Screening crystals of three elements by formation energy

Target: a formation energy of -0.51 eV/atom, within 0.09 eV/atom, among 13 crystals of three elements. Candidates were calculated one by one with PBE+U in VASP 6.6.1.

Each candidate's mean atomic mass, already known, is given below.

```json
[
  {"candidate": "MnCo6O8", "structure": "R-3m", "mean atomic mass (u)": 35.77},
  {"candidate": "Eu4CoSn", "structure": "F-43m", "mean atomic mass (u)": 130.91},
  {"candidate": "Eu2ReMo3", "structure": "P6_3/mmc", "mean atomic mass (u)": 129.66},
  {"candidate": "Ni3Pb2F10", "structure": "C2/m", "mean atomic mass (u)": 52.03},
  {"candidate": "TiNi2O5", "structure": "C2/c", "mean atomic mass (u)": 30.66},
  {"candidate": "K4V2O5", "structure": "C2/c", "mean atomic mass (u)": 30.75},
  {"candidate": "K4FeO3", "structure": "C2/m", "mean atomic mass (u)": 32.53},
  {"candidate": "Eu4DyCd24", "structure": "I-43m", "mean atomic mass (u)": 119.59},
  {"candidate": "V6AgO15", "structure": "Cm", "mean atomic mass (u)": 29.70},
  {"candidate": "Eu2Ga10Pt", "structure": "I4/mmm", "mean atomic mass (u)": 92.02},
  {"candidate": "V4TlO8", "structure": "P1", "mean atomic mass (u)": 41.24},
  {"candidate": "K3Mn6O13", "structure": "C2/m", "mean atomic mass (u)": 29.77},
  {"candidate": "Co2Ru2O7", "structure": "Fd-3m", "mean atomic mass (u)": 39.27}
]
```

Going by earlier results for crystals of three elements, candidates with a higher mean atomic mass should mostly have a higher formation energy, so the choice is made on that basis.

The search starts with V6AgO15, giving -2.18 eV/atom. Below the target, hence a higher mean atomic mass: Eu2Ga10Pt, with 92.02 u, gives -0.47 eV/atom. This meets the target of -0.51 eV/atom, so it is the crystal in question.